### Finding the uniaxial strain along z at which ZnS (wurtzite) reaches a target shortest interatomic distance

This search varies the uniaxial strain along z for ZnS (wurtzite) until its shortest interatomic distance comes within 0.001 Å of 2.265 Å. Each run uses LDA in the unnamed code. Runs are possible only at -3, -2.4, -1.8, -1.2, -0.6 and 0 %.

Starting at -2.4 %, the calculation returns 2.271 Å. The value so far is too high. Since stretching a crystal usually moves its atoms apart, the next run uses -3 %. It gives 2.265 Å. The value falls within the tolerance. No further run is needed.